## Target density for WMoTe2S2 (P-6m2) and the strain along [0001] under uniaxial stress that gets there

This search looks for the strain along [0001] under uniaxial stress giving WMoTe2S2 (P-6m2) a density of 8.579 g/cm³, with a tolerance of 0.006 g/cm³. Each run is a PET-OMAD-S+D3(BJ) calculation in UPET. Runs can only be done at -1, -0.5, 0, +0.5 and +1 %. Nothing in between is available.

First run at -0.5 %: 8.606 g/cm³. Current result too high. Physically, stretching a crystal usually lowers its density. That points towards 0 %, which returns 8.575 g/cm³. Inside the tolerance, so no further runs are needed. Two runs in all.